Which of 13 crystals that contain calcium has a volume per atom of 15.65 Å³, within 0.60 Å³? We compute the volume per atom one candidate at a time with PBE in VASP. Listed below is the mean atomic mass of each candidate, already known:

| candidate | structure | mean atomic mass (u) |
|---|---|---|
| BaCaHf2O6 | P4/mmm | 63.0 |
| Ca2MgPdPt | Imm2 | 81.2 |
| CaFeCO2 | P4/mmm | 28.0 |
| CaMgAsBr | Pmm2 | 54.8 |
| Ca3Co6NiB2 | R-3m | 46.2 |
| CaSnB2O6 | R-3 | 27.6 |
| SrCa4Co5 | P2_1/m | 54.3 |
| Ca2Al6Ga6Ni5 | R-3m | 50.2 |
| BaCaAu2Si2 | Pmm2 | 104.6 |
| CaIn4Ni | Cmcm | 93.0 |
| CaIn3TlCo | Pmma | 108.0 |
| CaPd2 | cubic Laves | 84.3 |
| CaSnBi2O6 | R-3 | 67.3 |

Among crystals that contain calcium, a higher mean atomic mass has mostly gone with a larger volume per atom in earlier results. The choice follows this. We start with SrCa4Co5, which gives 23.18 Å³. Above the target, hence CaSnB2O6 next, whose mean atomic mass of 27.6 u is lower. Result: 11.42 Å³. The last two results, joined by a straight line, suggest a mean atomic mass of roughly 37.2 u. The remaining candidate nearest to it, Ca3Co6NiB2 at 46.2 u, yields 13.43 Å³. Below the target, hence Ca2Al6Ga6Ni5 next, whose mean atomic mass of 50.2 u is higher. Result: 15.78 Å³. That is within tolerance. This crystal is the one looked for, and the search ends.